## A target formation energy among crystals of space group Pm

Which of 11 crystals of space group Pm reaches a formation energy of −0.6800 eV/atom, within 0.0300 eV/atom? We answer by computing candidates in turn with PBE+D3(BJ) in VASP 6.6.1. Known values of the volume per atom, from earlier calculations, are listed for each candidate in the table.

```
candidate	volume per atom (Å³)
W3MoTe2Se4S2	20.313
Re2WSnTe8	25.382
Bi2Sb2Te5S	31.247
Ga2Sb2Te5Se	27.624
ZnCd2SnO4	15.076
ZrWSe2S2	20.658
Sb8SeS11	23.653
WMoTeSe2S	20.463
Bi3SbTe4Se2	31.278
ScSb3Te5Se	30.053
WSnSeS3	21.152
```

Previous results on crystals of space group Pm indicate that the formation energy is mostly higher where the volume per atom is larger. The search relies on this trend.

The first candidate is WSnSeS3. Its formation energy comes out as −0.3648 eV/atom.

The result is too high. We therefore pick a crystal with a smaller volume per atom: ZnCd2SnO4, at 15.076 Å³. It gives −1.1384 eV/atom.

A straight line through the last two results puts the target at a volume per atom of about 18.676 Å³. Among the remaining candidates, W3MoTe2Se4S2 comes nearest, at 20.313 Å³. It gives −0.5436 eV/atom.

A total of three runs did not yield the wanted crystal. The search rule, together with these results, points to a volume per atom between 15.076 Å³ and 20.313 Å³. None of the untried candidates has a volume per atom within these bounds. The result closest to the target was that of W3MoTe2Se4S2, at −0.5436 eV/atom.